For LaYGa2O6 (P4/mmm), the mean nearest-neighbour distance should be 2.036 Å, within 0.001 Å. Which pressure gives this? PBEsol calculations in VASP are used to find out. Runs are possible only at 0, 3, 6 and 9 GPa.

First run: 6 GPa. Result: 2.045 Å. So far the value is too high. Since pressure usually brings the atoms closer together, we move to 9 GPa. The result is 2.036 Å. That is close enough. The search took two runs.